**A search for a set volume per atom across crystals that contain arsenic**

We search 9 crystals that contain arsenic for a volume per atom of 23.1 Å³ within 0.2 Å³, running GFN1-xTB in tblite on one candidate after another. The mean atomic mass is known beforehand for each candidate:

| candidate | structure | mean atomic mass (u) |
|---|---|---|
| Al4AsP3 | R-3m | 34 |
| Al5Ga2As5P2 | R3m | 51 |
| In3As2P | C222_1 | 88 |
| Al4Ga2As3P3 | Pm | 47 |
| In5As2P3 | R3m | 82 |
| Al8As7P | Pmm2 | 48 |
| Al2In2As3P | R3m | 67 |
| Al5GaAs3P3 | P3m1 | 44 |
| Ga3InAs4 | P3m1 | 78 |

Among crystals that contain arsenic, those with a higher mean atomic mass mostly have a larger volume per atom, according to earlier results. We use this to choose the next candidate.

The first candidate is Al4Ga2As3P3, with a volume per atom of 21.9 Å³.

Below target. Next comes Al5Ga2As5P2, with a higher mean atomic mass (51 u), and the result is 22.1 Å³.

The straight line through the two latest results hits the target near a mean atomic mass of 71 u. Al2In2As3P, at 67 u, is the nearest remaining choice and returns 23.9 Å³.

The search ends without a match. The results so far and the search rule put the wanted crystal at a mean atomic mass between 51 u and 67 u, but no untried candidate falls in that range. The closest result belongs to Al2In2As3P, at 23.9 Å³.